The aim is to find the strain along [010] under uniaxial stress at which the band gap of KLiTa2O6 (Pmm2) reaches 2.88 eV, within 0.01 eV. Calculations with LAK in VASP 6.6.1 answer this. The crystal structures had been relaxed with PBE before these calculations. Only the settings -1.6, -0.8, 0, +0.8 and +1.6 % are accessible in the calculations.

The first run, at -1.6 %, gives 2.95 eV.
The first run was made at an extreme setting. Its result was too high. This left only the settings on one side as candidates. The next choice was -0.8 %, which gave 2.89 eV.
The result meets the target of 2.88 eV within the tolerance. No further run is needed, and the search ends after two runs.